For CdSe (wurtzite), the minimum direct gap depends on the pressure. The aim is to find the setting that gives 0.48 eV within a tolerance of 0.01 eV, and LDA calculations in Quantum ESPRESSO are used for this. It is assumed that runs are possible at 0, 2, 4 and 6 GPa and at no other settings.

A starting value of 0.42 eV is obtained at 0 GPa.

At the first setting, which lies at one end of those available, the value is too low. It follows that the next candidate is 2 GPa. This run gives 0.48 eV. The result agrees with the target within the tolerance, so the search is stopped after two runs.